One of 14 crystals of space group P2_13 is wanted whose elastic constant C12 is 144 GPa within 4 GPa. The elastic constant C12 comes from MACE-MPA-0 runs in MACE 0.3.16, one crystal per run.

Earlier calculations give the following volumes per atom for the candidates.

\begin{tabular}{lr}
\hline
candidate & volume per atom (Å³) \\
\hline
AlRu & 13.939 \\
PdSnSe & 21.869 \\
NiSi & 11.201 \\
IrSi & 13.193 \\
FeSi & 10.744 \\
HfSO & 15.290 \\
PdSi & 14.154 \\
OsSi & 13.454 \\
NbPdSe & 18.840 \\
ZrSO & 15.649 \\
RuSi & 13.160 \\
CoSi & 10.738 \\
ZrTeO & 17.827 \\
NiSnSe & 18.904 \\
\hline
\end{tabular}

Among crystals of space group P2_13, a larger volume per atom has mostly gone with a lower elastic constant C12 in earlier results, and the search uses this. Starting with ZrSO, the elastic constant C12 comes out at 108 GPa. The result is below the target. We move to a smaller volume per atom and take RuSi (13.160 Å³), which gives 143 GPa. This crystal is the one sought, and the search ends here.